**The pressure that gives SnO2 (rutile) a chosen minimum direct gap**

The task is to find a pressure for SnO2 (rutile). At that pressure, the minimum direct gap should be 0.9 eV, within 0.1 eV. Calculations with revPBE+D3 in SIESTA answer this. The settings at which a calculation may be performed are restricted to 0, 4, 8 and 12 GPa.

The search begins at 4 GPa. There the value is 0.5 eV. The result falls short of the target. A second run is needed to find the direction. At 8 GPa the value is 0.7 eV. A linear estimate from the last two runs points to about 12.0 GPa. The run at 12 GPa is the nearest possible. Its value is 0.9 eV. This is within the tolerance. The search ends here.

The table below lists every run. The runs appear in the order in which they were made.

```
pressure (GPa)  minimum direct gap (eV)
4                                   0.5
8                                   0.7
12                                  0.9
```